Value of biaxial strain in the (0001) plane giving a required volume per atom for NiCu (R-3m)

Which biaxial strain in the (0001) plane gives NiCu (R-3m) a volume per atom of 11.07 Å³, within 0.03 Å³? This is determined with PBEsol in VASP 6.6.1. The settings open to calculation are -2, -1, 0, +1 and +2 %, and no others.

A first run at +1 % yields 10.92 Å³. The value so far is too low. Since stretching a crystal usually gives it more volume, the next run uses +2 %, which gives 11.06 Å³. The result is within the tolerance, and the search stops.